Among 11 crystals with the hcp structure, we look for an elastic constant C44 of 26 GPa within 5 GPa, computing each candidate with PET-MAD-S 1.6 in UPET 0.3.1.

Before the search starts, we list the mean nearest-neighbour distance of each candidate from earlier calculations.

\begin{tabular}{lr}
\hline
candidate & mean nearest-neighbour distance (Å) \\
\hline
Pd & 2.754 \\
Ru & 2.645 \\
Li & 3.091 \\
Hf & 3.141 \\
Lu & 3.401 \\
Na & 3.765 \\
Fe & 2.382 \\
Al & 2.816 \\
Cu & 2.527 \\
Pb & 3.506 \\
Tl & 3.490 \\
\hline
\end{tabular}

Among crystals with the hcp structure, a larger mean nearest-neighbour distance has mostly gone together with a lower elastic constant C44 in earlier results, and the search makes use of this.

Candidate one is Fe, which yields 136 GPa. This is too high, so we take a crystal with a larger mean nearest-neighbour distance next: Lu, whose mean nearest-neighbour distance is 3.401 Å. It gives 20 GPa. To raise the result, we pick Hf, whose mean nearest-neighbour distance is smaller at 3.141 Å. The calculation gives 42 GPa. The search ends here without a match. The results so far and the search rule place the wanted mean nearest-neighbour distance between 3.141 Å and 3.401 Å, but none of the untried candidates falls in that range. The closest value comes from Lu, at 20 GPa.